**The minimum direct gap of crystals of space group R3m and the search for a target value**

Among 14 crystals of space group R3m, one with a minimum direct gap of 0.899 eV (tolerance 0.200 eV) is sought. Each candidate is calculated in turn with r2SCAN in VASP. Each structure was first relaxed with PBE. The mean atomic mass, already known, is listed for each candidate:

```
candidate	mean atomic mass (u)
Zn4SnS5	54
BaZrO2F2	50
Ga5As4P	68
SnPbTeS	121
BaSrZr2O6	50
AlGa4P5	46
AlAsO3	30
AlGaO3	29
Al8P7N	28
GeSn4Te4S	109
Pb7Se3S4	130
AlInCdO4	45
Al5AsP4	33
InBP2	47
```

In earlier results for crystals of space group R3m, mean atomic masses and minimum direct gaps mostly move in opposite directions, a higher mean atomic mass going with a smaller minimum direct gap. This guides the choice. First: BaSrZr2O6, giving 3.776 eV. The result is too high. GeSn4Te4S, with the higher mean atomic mass of 109 u, follows and gives 0.451 eV. The result is too low. Ga5As4P, with the lower mean atomic mass of 68 u, follows and gives 0.810 eV. The result meets 0.899 eV within the tolerance, and this crystal is the one looked for.